### A target formation energy among crystals of four elements

The task is to find, among 12 crystals of four elements, one with a formation energy of -0.960 eV/atom, give or take 0.100 eV/atom. Each candidate is calculated in turn with r2SCAN in VASP 6.6.1. For every candidate, the mean atomic mass is already known:

\begin{tabular}{lr}
\hline
candidate & mean atomic mass (u) \\
\hline
Hf3WMo2N6 (P-62m) & 82.9 \\
Mn2AlGaPb2 (P4mm) & 103.5 \\
LuMgCuAs2 (P3m1) & 82.5 \\
ZrSn2Pb3O9 (Cmmm) & 72.9 \\
K4VBiCl12 (R-3m) & 46.8 \\
Cd2Sn2TeSe3 (P4/mmm) & 103.3 \\
Al5GaAs3P3 (P3m1) & 43.5 \\
GaIn5SbAs5 (P3m1) & 95.0 \\
BaCaTi2O6 (Amm2) & 36.9 \\
Mg4HfSiO8 (F-43m) & 30.8 \\
MgCdHgTe3 (Imm2) & 120.0 \\
Bi4Se4I3Br (Pm) & 134.4 \\
\hline
\end{tabular}

Earlier results for crystals of four elements show a pattern. Those with a higher mean atomic mass mostly have a higher formation energy. That helps steer the search. The search opens with K4VBiCl12. Its formation energy is -1.644 eV/atom. The result falls short. We turn to a crystal with a higher mean atomic mass: ZrSn2Pb3O9, at 72.9 u. Its result is -1.972 eV/atom. Against expectation, the result for ZrSn2Pb3O9 drifts away from the target. So the mean atomic mass is only part of the picture. The search carries on. Since the value falls short, the next candidate is Mn2AlGaPb2, whose mean atomic mass of 103.5 u is higher. The result is 0.023 eV/atom. Following a straight line through the last two points leads to a mean atomic mass of about 88.4 u. Among the remaining crystals, Hf3WMo2N6 is closest, at 82.9 u. It yields -0.997 eV/atom. It lies within the tolerance, so this is the crystal that was sought. The search took four runs.